## Adjustment of pressure to reach the required density of SrLa2Sn3O9 (P-3m1)

The task is to determine the pressure that brings the density of SrLa2Sn3O9 (P-3m1) to 7.212 g/cm³ within 0.030 g/cm³. All runs use PBEsol in VASP 6.6.1. The set of permitted settings is 0, 2.5, 5 and 10 GPa. Runs outside this set are not possible.

A first calculation at 0 GPa returns 6.632 g/cm³.

Pressure raises the density. With the value too low, this points to 2.5 GPa as the next setting. Result: 6.799 g/cm³.

The last two runs, joined by a straight line, give an estimate of about 8.7 GPa. The next run is at 10 GPa, the nearest setting available, and gives 7.199 g/cm³.

The target of 7.212 g/cm³ is met within tolerance, and the search stops here.